Finding the volume per atom that gives HfO2 (fluorite) a chosen pressure

Task: find the volume per atom at which HfO2 (fluorite) has a pressure of -1.6 GPa, give or take 1.0 GPa. Each run uses HSE06 in VASP 6.6.1. We can only run the calculations at 9.991, 10.534, 10.772, 10.786, 11.039 and 12.406 Å³.

A first calculation at 10.772 Å³ gives -4.9 GPa.

So far the value is too low. Since a smaller volume means a higher pressure, the search moves to 10.534 Å³. The result is 1.1 GPa. Settings 10.534 Å³ and 10.772 Å³ sit next to each other. Their results lie either side of -1.6 GPa. Neither falls within the tolerance. The best available is 10.534 Å³, at 1.1 GPa. Drawing a line between the two results gives about 10.641 Å³.